The task in this entry is to find the biaxial strain in the (0001) plane at which the strain normal to the plane of ZrHfTi2Nb2N6 (P3m1) comes to 2.1 %, with a tolerance of 0.2 %. I use PBEsol in VASP 6.6.1. For this question I am restricted to runs at -2.4, -1.2, +1.2 and +2.4 %.

Beginning with -1.2 %, I get 1.0 %. The value so far is too low. Since a crystal that is stretched in a plane usually gets thinner across it, I move to -2.4 %, which gives 2.2 %. This meets the target of 2.1 % within the tolerance, so no further run is needed. By interpolating between the runs I estimate that exactly 2.1 % is reached at about -2.30 %.